Our question: at what biaxial strain in the (001) plane does the minimum direct gap of BeTe (zinc blende) reach 3.522 eV, within 0.010 eV? We answer it with PBEsol calculations in GPAW. Runs are possible at 0, +0.75, +1.5 and +2.25 %, and at no other setting.

Our starting point is 0 %. There the value is 3.605 eV.

The first run sat at the edge of the available settings. Its result was too high, so every remaining candidate lies on one side. We try +1.5 % and get 3.498 eV.

The runs at 0 % and +1.5 % sit on either side of the target. A setting between them is next: +0.75 %. It gives 3.551 eV.

Here we must stop. The results for +0.75 % and +1.5 % bracket the target of 3.522 eV. Yet both miss the tolerance, and there is no setting between them. We report +1.5 % as the closest, with 3.498 eV. Linear interpolation puts the target near +1.16 %.

All runs are collected in the following table. They appear in the order in which they were done.

```
strain (%)  minimum direct gap (eV)
0                             3.605
1.5                           3.498
0.75                          3.551
```